Picking a crystal by its band gap among crystals that contain oxygen

Which of these 12 crystals that contain oxygen has a band gap of 2.43 eV, within 0.20 eV? We calculate the band gap one candidate at a time with AM05 in Quantum ESPRESSO.

Earlier calculations provide the formation energy for every candidate, listed in the following table.

| candidate | structure | formation energy (eV/atom) |
|---|---|---|
| LaYO3 | P3m1 | -3.42 |
| BaTiO3 | P4mm | -3.10 |
| Sc2HfGeO7 | Cm | -2.96 |
| BaPbO3 | Imma | -1.69 |
| LiMgOs2O6 | R32 | -1.38 |
| YTlO3 | R32 | -2.04 |
| MgZnO2 | R-3m | -1.95 |
| LaLuO3 | P3m1 | -3.44 |
| La2LuYO6 | P3m1 | -3.41 |
| YAlO3 | R32 | -3.06 |
| Li8SO3 | Pm-3m | -1.55 |
| LiInO | P4/mmm | -1.07 |

We can use what is known for crystals that contain oxygen. In earlier results, those with a higher formation energy mostly had a smaller band gap, so that is how we pick. For Sc2HfGeO7, the first candidate, the band gap is 4.42 eV. Too high. We move to a higher formation energy and take MgZnO2, with -1.95 eV/atom, which gives 2.52 eV. This is the crystal we were after, found after two runs.